**Search over pressure for a chosen lattice parameter c of FeF2 (rutile)**

The lattice parameter c of FeF2 (rutile) was to be brought to 3.32 Å, within 0.01 Å, by choosing the pressure. Each run used PBE in VASP 6.6.1. Runs were possible only at 0, 5, 10 and 15 GPa.

The first run, at 10 GPa, gave 3.30 Å. It is known that pressure usually shortens the lattice parameters. Because the current value was too low, 5 GPa was chosen next. It gave 3.32 Å. That met the target of 3.32 Å within the tolerance, which closed the search.